Search over biaxial strain in the (001) plane for LaPd3 (Cu3Au type). Target maximum zone-centre phonon frequency without LO shift: 170.2 cm⁻¹ ± 1.0 cm⁻¹. Method r2SCAN, program unnamed. Only -3.6, -2.4, -1.2 and 0 % are open for calculation.

The first calculation, at 0 %, returns 150.2 cm⁻¹. Too low on the first run, which already used an extreme setting. The search can only continue on the opposite side. -1.2 % gives 155.8 cm⁻¹. A straight line through the last two runs reaches the target near -4.3 %. Nearest available setting -3.6 % gives 170.2 cm⁻¹. This is within tolerance of the target, so the search ends.

Runs so far, in the order they were carried out:

| strain (%) | max. phonon at Γ, no LO shift (cm⁻¹) |
|---|---|
| 0 | 150.2 |
| -1.2 | 155.8 |
| -3.6 | 170.2 |